**The density of Ga5InN6 (Cm) as a function of biaxial strain in the (001) plane**

For Ga5InN6 (Cm), we want the biaxial strain in the (001) plane at which its density equals 6.17 g/cm³ within 0.01 g/cm³. Runs with SevenNet-0 in SevenNet settle this. The settings available for the runs were -1, -0.5, 0, +0.5 and +1 %, and no others.

The search begins at +1 %, with a result of 6.04 g/cm³. The value so far is too low. Since stretching a crystal usually lowers its density, the next setting should lie on the side that corrects this, so we try 0 %, which gives 6.11 g/cm³. The straight line through the last two points meets the target at roughly −0.86 %. At −1 %, the closest available setting, the result is 6.18 g/cm³. That meets the target: at −1 % the value is 6.18 g/cm³, after three runs in total.

The table below lists all the runs described above, in the order in which they were made.

```
strain (%),density (g/cm³)
1,6.04
0,6.11
-1,6.18
```